## Crystals of three elements screened for a wanted effective electron mass

Among 12 crystals of three elements, we looked for an effective electron mass of 0.48 mₑ, within 0.04 mₑ. The effective electron mass was computed with PBEsol in the unnamed plane-wave code for one candidate at a time.

The table below lists the minimum direct gap of each candidate from earlier calculations.

```
candidate  structure  minimum direct gap (eV)
MgSiN2         I-42d                     3.57
Li2SO4          Fddd                     6.13
HfTi3O8        P-42m                     2.55
ZrCdN2          P3m1                     1.34
ZrSi5N8         R-3m                     1.50
GaCuO2      P6_3/mmc                     1.66
AlIn3N4           Pm                     0.37
Zn5Te2Se3        R3m                     0.50
LaSbO4          Pbcn                     3.10
LuVO4       I4_1/amd                     2.91
Si4GeC5          R3m                     2.58
Zn5Cd2Se7        R3m                     0.74
```

Earlier results for crystals of three elements show that those with a larger minimum direct gap mostly have a larger effective electron mass. We used this to guide the choice. For Zn5Cd2Se7, the first candidate, the effective electron mass is 0.08 mₑ. To raise the result, we chose GaCuO2, whose minimum direct gap is larger (1.66 eV). This gives 0.47 mₑ. Its value matches 0.48 mₑ within the tolerance, so this crystal is the one we looked for.